### A target minimum direct gap among crystals of two elements

I have 11 crystals of two elements to choose from and want one with a minimum direct gap of 2.884 eV, within 0.200 eV. The minimum direct gap is calculated with HSEsol in the unnamed plane-wave code, candidate by candidate. For the structures themselves I relied on a prior relaxation with PBEsol.

The table below gives the mean atomic mass of each candidate, which is known in advance.

```
candidate        mean atomic mass (u)
SiC (P6_3mc)                     20.0
MgO (rock salt)                  20.2
ZrO2 (fluorite)                  41.1
Co3O4 (Fd-3m)                    34.4
TiO2 (fluorite)                  26.6
RuO2 (fluorite)                  44.4
SiO2 (rutile)                    20.0
Si3As4 (P31c)                    54.8
Si3N4 (P31c)                     20.0
Ga2O3 (Ia-3)                     37.5
Si5Sn7 (C2)                      80.9
```

I choose the next candidate using a trend from earlier results: in crystals of two elements, a higher mean atomic mass mostly comes with a smaller minimum direct gap. First I calculate TiO2, which gives 3.319 eV. Too high, so the next candidate should have a higher mean atomic mass. I pick Co3O4, with 34.4 u, which gives 2.991 eV. This crystal meets the requirement, so no further candidates need to be checked.